Here the question is which of 13 elemental crystals reaches a Fermi velocity of 10.47 ×10⁵ m/s, give or take 0.50 ×10⁵ m/s. The Fermi velocity is computed for one candidate at a time, with vdW-DF-cx in SIESTA 5.4.2.

The volume per atom of each candidate is known from earlier calculations and is listed in the table below.

| candidate | structure | volume per atom (Å³) |
|---|---|---|
| In | bcc | 26.814 |
| Te | Pm-3m | 32.433 |
| Ti | bcc | 16.794 |
| Ir | fcc | 14.193 |
| W | fcc | 16.180 |
| Au | hcp | 17.639 |
| Co | P6_3/mmc | 10.520 |
| Cu | hcp | 11.489 |
| Cd | hcp | 20.992 |
| Zn | hcp | 13.542 |
| S | Cmmm | 16.924 |
| Ru | P6_3/mmc | 13.508 |
| Pd | fcc | 14.604 |

We can use a trend from earlier results for elemental crystals: those with a larger volume per atom mostly show a higher Fermi velocity. The first candidate is Zn, and its Fermi velocity comes out as 14.72 ×10⁵ m/s. The result lies above the target, so we pick Co, whose volume per atom of 10.520 Å³ is smaller. Its result is 3.23 ×10⁵ m/s. We next take Cu, whose volume per atom of 11.489 Å³ is closest to the linear estimate of 12.424 Å³ from the last two results. It gives 10.27 ×10⁵ m/s. The result is within the tolerance, so this is the crystal we were looking for.